**The formation energy of crystals that contain aluminium and the choice of one crystal to match a target**

The exercise asked which of 11 crystals that contain aluminium had a formation energy of −0.31 eV/atom, within 0.05 eV/atom. The formation energy was calculated with PBE in VASP, one candidate at a time. Before the search, we gathered the mean nearest-neighbour distance of each candidate from earlier calculations:

| candidate | structure | mean nearest-neighbour distance (Å) |
|---|---|---|
| Sc2Al3GaN6 | P-1 | 2.07 |
| MnAlGe | P4/nmm | 2.54 |
| Y2ScAlO6 | R-3 | 2.01 |
| ScAl3N4 | Pm | 1.92 |
| Ta2AlCo8Ir | Cm | 2.53 |
| AlIn3As2N2 | R3m | 2.29 |
| YAlInN3 | P2_1 | 2.01 |
| Al3C2F | P-4m2 | 2.13 |
| CaZnAl8Co2 | Cmmm | 2.50 |
| MgAlGaSe4 | R3m | 2.50 |
| Al3Ga2Sb4As | Imm2 | 2.64 |

The choice was guided by earlier results for crystals that contain aluminium: among them, a larger mean nearest-neighbour distance mostly came with a higher formation energy.

The search started with YAlInN3. Its formation energy was −0.93 eV/atom. Since the value was below the target, the search moved to a larger mean nearest-neighbour distance with Al3C2F, at 2.13 Å, which gave −0.29 eV/atom. The value was close enough to −0.31 eV/atom, and the search stopped with this crystal.